## Identifying, among point defects in crystals that contain aluminium, a crystal with a given maximum gap near the Fermi level

Which of 8 point defects in crystals that contain aluminium comes to a maximum gap near the Fermi level of 2.924 eV, within 0.100 eV, was determined through successive PBE calculations in VASP 6.6.1, one candidate per run.

Values of the distance to the site's neighbours from earlier calculations are available for all candidates and are given in the table.

```
candidate  crystal structure                      defect  mean distance to neighbours (Å)
Al2GaInN4                 Cm                    12.5% Mg                            2.071
Al2CdTe4            I4_1/amd  Ag-doped, cell of 28 atoms                            2.780
Al5GaN6                 P31m                     16.7% C                            1.983
ScAl2InN4                I-4  Pb-doped, cell of 32 atoms                            2.324
Al5GaAs6                  Cm   S-doped, cell of 36 atoms                            2.492
GaAlSb2                  R3m  Cd-doped, cell of 28 atoms                            2.806
La2YAlO6                 R-3                     16.7% N                            2.025
LuAl3O6                   R3  In-doped, cell of 40 atoms                            2.212
```

The choice was guided by earlier results for point defects in crystals that contain aluminium, in which a larger distance to the site's neighbours usually accompanied a smaller maximum gap near the Fermi level.

The search begins with La2YAlO6 with 16.7% N, which gives 2.741 eV. The result lies below the target, and the search moves to a smaller distance to the site's neighbours. For Al5GaN6 with 16.7% C (1.983 Å) the calculation yields 2.938 eV. This crystal is therefore the one that was sought, and the search ended there.